Pressure required for a given density of Zr2HfGeO8 (P-4m2)

This search looks for the pressure that gives Zr2HfGeO8 (P-4m2) a density of 7.763 g/cm³, allowing 0.030 g/cm³. All runs are done in UPET with PET-OMAD-S+D3(BJ). Only the settings 0, 4, 8, 12 and 16 GPa are accessible to the calculations.

A first calculation at 4 GPa gives 7.481 g/cm³. 12 GPa is chosen next because the value so far is too low and pressure raises the density. It gives 7.745 g/cm³. With this result inside the tolerance of the target, the search is complete.